Using LDA as run in CP2K 2026.2, calculations are performed for BiSbS3 (single layer) at several values of the share of S replaced by Se until its lattice parameter b lies within 0.0100 Å of 6.9900 Å. Only the settings 0, 33.3, 50, 83.3 and 100 % are available for the runs.

The search begins at 50 %, where the result is 6.8702 Å. This is too low, and a single run does not show which way the setting should move, so a second run is made at 83.3 %. It gives 6.9521 Å. Drawing a straight line through the last two runs places the target near 99 %. The closest setting that can be used is 100 %, and there the result is 6.9912 Å. With this result the target of 6.9900 Å is met within the tolerance, and the search ends.